### Minimum optical phonon frequency of CdCN2 (R-3m) as a function of biaxial strain in the (0001) plane

I ran PBEsol in VASP to find the biaxial strain in the (0001) plane at which CdCN2 (R-3m) reaches a minimum optical phonon frequency of 195.2 cm⁻¹. The tolerance was 0.5 cm⁻¹. I can only run it at -1, -0.5, 0, +0.5 and +1 %.

At +1 %, the first result is 188.5 cm⁻¹. My first run sat at the very end of the available settings. Its value came out too low. So the search can only move in one direction. I ran +0.5 % next. The result is 191.4 cm⁻¹.

From the last two runs, a linear estimate gives about -0.16 %. The closest available choice is 0 %. The result there is 193.9 cm⁻¹. The change went the right way but fell short. Going on to -0.5 % gives 196.2 cm⁻¹. No setting meets the tolerance. -0.5 % and 0 % are neighbours, and the target of 195.2 cm⁻¹ falls between their results. Both miss it by too much. The nearest is -0.5 % at 196.2 cm⁻¹. Interpolating linearly, the target would be reached near -0.28 %.